# Which of the crystals that contain tungsten had the wanted formation energy

To find which of 14 crystals that contain tungsten reached a formation energy of -0.569 eV/atom, within 0.100 eV/atom, candidates were calculated singly with PBEsol in Quantum ESPRESSO 7.5. The known mean atomic mass of the candidates is shown in the following table.

\begin{tabular}{lr}
\hline
candidate & mean atomic mass (u) \\
\hline
ZrWBi2O8 (C2) & 68 \\
HfCrWN3 (P3m1) & 76 \\
LiTiWO5 (Amm2) & 40 \\
W3MoSi8 (Immm) & 73 \\
VWO4 (Pmn2\_1) & 50 \\
NbWMoO9 (P4mm) & 43 \\
Re2W (Fmmm) & 185 \\
TiAl2W (Cmmm) & 71 \\
NbWMo (I4mm) & 124 \\
Ta2WSi6 (C222) & 79 \\
NbW4MoC6 (P-6m2) & 83 \\
CaMgW2O8 (I-4) & 47 \\
W2Mo (I4/mmm) & 155 \\
V2W2BC3 (Cm) & 65 \\
\hline
\end{tabular}

The choice of candidates drew on a pattern seen earlier in crystals that contain tungsten: where the mean atomic mass was higher, the formation energy was mostly higher as well. The search began with HfCrWN3, which gave -0.846 eV/atom. That was too low, so the next candidate had a higher mean atomic mass: NbW4MoC6, with 83 u. It gave -0.230 eV/atom. With the result too high, the next pick was Ta2WSi6, whose mean atomic mass was lower at 79 u. It gave -0.509 eV/atom. This was the crystal in question, since its value lay within the tolerance of the target.